We look for a crystal among 11 crystals of three elements whose volume per atom is 9.1 Å³, to within 1.0 Å³. Each candidate is calculated separately with SevenNet-0, using SevenNet.

Before the search, the mean atomic mass of each candidate is available. The values are these:

| candidate | structure | mean atomic mass (u) |
|---|---|---|
| HfTa2Si6 | C222 | 79 |
| KMgBi | P4/nmm | 91 |
| Mg5Cu2O7 | I4/mmm | 26 |
| SrZn2Sb2 | P-3m1 | 92 |
| Ta2V3Si | P6_3/mmc | 90 |
| ZrNiF6 | Fm-3m | 33 |
| Sc4AlN5 | I4/mmm | 28 |
| Li6Ga5Cd | P3m1 | 42 |
| Zn5CuO6 | P3m1 | 41 |
| VHI | P6_3/mmc | 60 |
| K2IBr | P4/mmm | 71 |

To guide the choice, we rely on a trend seen in earlier results for crystals of three elements: where the mean atomic mass is higher, the volume per atom is mostly larger as well.

Run 1: KMgBi, which gives 35.3 Å³. That is too high, so a crystal with a lower mean atomic mass is next: Mg5Cu2O7, with a mean atomic mass of 26 u. It gives 9.6 Å³. The search is complete: this is the crystal we were after, found after two runs.